### Selection of a crystal by transverse speed of sound from crystals of space group Imm2 that contain arsenic

Which of 9 crystals of space group Imm2 that contain arsenic has a transverse speed of sound of 3.12 km/s, within 0.05 km/s? The transverse speed of sound is calculated with PBE in CP2K, one candidate at a time.

Earlier calculations give the mean nearest-neighbour distance of each candidate:

| candidate | mean nearest-neighbour distance (Å) |
|---|---|
| GaIn2Sb2As | 2.6657 |
| GaIn2AsP2 | 2.5229 |
| Al3SbAs2 | 2.5198 |
| Al3AsP2 | 2.4002 |
| Al2GaAsP2 | 2.4023 |
| Al2GaSb2As | 2.5658 |
| GaIn2As2P | 2.5561 |
| Al3Sb2As | 2.5626 |
| GaIn2AsN2 | 2.1441 |

The search is guided by earlier results for crystals of space group Imm2 that contain arsenic, in which a larger mean nearest-neighbour distance mostly came with a lower transverse speed of sound.

The search starts with Al2GaAsP2, which gives 3.75 km/s.

Since the value is above the target, the search moves to a larger mean nearest-neighbour distance. Al3Sb2As, at 2.5626 Å, yields 2.88 km/s.

A straight line through the last two results puts the target at a mean nearest-neighbour distance of about 2.5184 Å. Of the remaining candidates, Al3SbAs2 comes nearest (2.5198 Å) and gives 3.10 km/s.

With this result inside the tolerance, the crystal is identified and the search is complete after three runs.